### Exercise: screening crystals of space group R3m that contain nitrogen by elastic constant C33

We look for a crystal with an elastic constant C33 of 501.19 GPa, give or take 30.00 GPa, among 9 crystals of space group R3m that contain nitrogen. The calculations use PET-MAD-S 1.6 in UPET and are done for one candidate at a time. From earlier calculations we already know the volume per atom of every candidate. These values are collected in the following table.

```
candidate  volume per atom (Å³)
Al2In2BN5                  11.5
YAlGa2N4                   10.4
HfVCN                      10.4
BaSnNCl                    25.4
AlB4N5                      6.8
InB4N5                      7.5
Tl3S3N                     24.5
Al4AsP2N                   18.4
GaB4N5                      6.9
```

Earlier calculations on crystals of space group R3m that contain nitrogen show that the elastic constant C33 mostly decreases as the volume per atom increases. This rule, which we apply only to crystals of space group R3m that contain nitrogen, guides the choice.

For the first candidate, BaSnNCl, we obtain an elastic constant C33 of 28.91 GPa. The value falls short, which points to a crystal with a smaller volume per atom. For YAlGa2N4 (volume per atom 10.4 Å³) the calculation yields 485.11 GPa. The result fits the target of 501.19 GPa, so this is the crystal we wanted. In all, the search took two runs.